**Worked exercise: searching films that contain aluminium for a given electron affinity**

The task is to find, among 11 films that contain aluminium, a crystal with an electron affinity of 3.1 eV, within 0.1 eV. The electron affinity is computed for one candidate after another, using HSE06@PBE in GPAW. All crystal structures had been optimized with PBEsol before the calculations.

The table lists the band gap of each candidate. These values come from earlier calculations.

```
candidate,crystal structure,film,band gap (eV)
NbAlO4(001),C2/m,6.2 Å,5.746
AlGa2As2P(010),Imm2,5.9 Å,0.944
AlGa3As2P2(010),Cm,9.8 Å,1.477
AlGaInN3(010),Cm,6.5 Å,2.331
Al2SbAs(11-20),P3m1,10.4 Å,1.571
LiAlS2(11-20),P3m1,11.3 Å,3.505
AlGaIn2As4(010),Cm,8.3 Å,1.686
AlGa4N5(100),I-4,3.5 Å,1.538
Al3Sb2P(100),Imm2,8.4 Å,1.530
Al3In2AsP4(100),Imm2,4.0 Å,2.745
Al3P2N(110),–,"12 Å, N at the surface",1.318
```

Earlier results give us a guide for films that contain aluminium. In them, the band gap and the electron affinity mostly move in opposite directions. So a larger band gap points to a smaller electron affinity.

A first calculation for Al3Sb2P(100) yields an electron affinity of 4.0 eV. The result exceeds the target. The next candidate should have a larger band gap. We take LiAlS2(11-20), whose band gap is 3.505 eV, and obtain 3.3 eV. We are above the target. We therefore move to a larger band gap. The candidate NbAlO4(001) has 5.746 eV and gives 2.4 eV. Step one is to fix the range. By the search rule and the results so far, the band gap of the wanted crystal lies between 3.505 eV and 5.746 eV. Step two is to compare the untried candidates with this range. No candidate falls within it. The closest result stays with LiAlS2(11-20), at 3.3 eV.